## BaCaTiNbO6 (P4mm): finding the right pressure for a target mean nearest-neighbour distance

Goal for BaCaTiNbO6 (P4mm): find the pressure at which its mean nearest-neighbour distance reaches 2.0875 Å, within 0.0020 Å. We calculate this with PET-MAD-S 1.6 in UPET. The available settings are limited to 0, 5, 10 and 15 GPa, and the answer must be sought among these.

First run at 0 GPa: 2.1212 Å. The value so far is too high. Since pressure usually brings the atoms closer together, the next run uses 5 GPa, which gives 2.1037 Å. From a straight line through the two latest results, the target should be near 9.6 GPa. At 10 GPa, the closest option, the result is 2.0881 Å. That matches 2.0875 Å within the tolerance. Search finished.

Below is the full list of runs described above, kept in run order.

| pressure (GPa) | mean nearest-neighbour distance (Å) |
|---|---|
| 0 | 2.1212 |
| 5 | 2.1037 |
| 10 | 2.0881 |